**Lattice parameter a of ZnHgSeS (R3m) as a function of pressure**

Problem: at which pressure does the lattice parameter a of ZnHgSeS (R3m) reach 4.017 Å, within 0.004 Å? Calculations with Stillinger-Weber in LAMMPS 22 Jul 2025 answer this. The calculations are restricted to the settings 0, 1, 2 and 4 GPa.

The search begins at 0 GPa, where the value is 4.040 Å. The value so far is too high. Since pressure usually shortens the lattice parameters, the next run uses 1 GPa. It gives 4.018 Å. The tolerance is met, so no further run is needed.